Which of these 14 crystals of space group P4/mmm has a Debye temperature of 361.6 K, within 20.0 K? We find out by calculating Debye temperature for one candidate after another with LDA in VASP 6.6.1.

For each candidate, the volume per atom is already known from earlier calculations, as shown in the table.

| candidate | volume per atom (Å³) |
|---|---|
| ZrTiN2 | 10.52 |
| NiIr3 | 13.04 |
| NbAlPb2O6 | 11.86 |
| SrNbSO2 | 15.62 |
| NaTaSO2 | 14.93 |
| YSc2GaN4 | 11.47 |
| ScInN2 | 11.65 |
| TaAlPb2O6 | 11.90 |
| NaInO | 15.71 |
| Mn2FeNi | 9.89 |
| SrCaTe2 | 32.68 |
| K2TaNbSe6 | 25.19 |
| AuPd | 15.36 |
| ZnHg | 18.00 |

So to pick the next candidate, we lean on what earlier results show for crystals of space group P4/mmm: those with a larger volume per atom mostly have a lower Debye temperature. We begin with ZnHg and get a Debye temperature of 104.6 K. Too low. Next is Mn2FeNi, whose volume per atom is smaller at 9.89 Å³, and it gives 670.6 K. The linear estimate from the last two results says volume per atom should be about 14.32 Å³. We take NaTaSO2, with 14.93 Å³, the closest left, and get 523.9 K. The value being too high, the search turns to NaInO, which has a larger volume per atom (15.71 Å³). Its calculated value is 368.8 K. This crystal fits, and the search ends after four runs.